The aim is to find a crystal among 11 sheets that contain selenium whose electron affinity is 3.759 eV, accurate to 0.060 eV. Candidates are run one at a time with PBE+D3 in Quantum ESPRESSO. For the structures, we used geometries relaxed with PBE+D3(BJ).

We already have the band gaps of all the candidates from earlier work:

```
candidate          form  band gap (eV)
SnSeS          3 layers            0.9
BiSbTeSe2      2 layers            0.6
SnSe2          5 layers            0.5
GaSe       single layer            2.0
Bi2Se3         2 layers            0.5
Bi2Te2Se   single layer            0.9
GeSn2Se6       2 layers            0.2
Sb2TeSe2       2 layers            0.4
Ga2TeSe        2 layers            1.1
BiSbTe2Se      2 layers            0.4
InSe           2 layers            1.0
```

For sheets that contain selenium, previous results suggest that the electron affinity is usually smaller when the band gap is larger. This steers the search.

The search begins with InSe, giving 4.607 eV. This is above the target, so we move to a crystal with a larger band gap, namely GaSe (2.0 eV), which gives 3.792 eV. This is the crystal in question, found after two runs.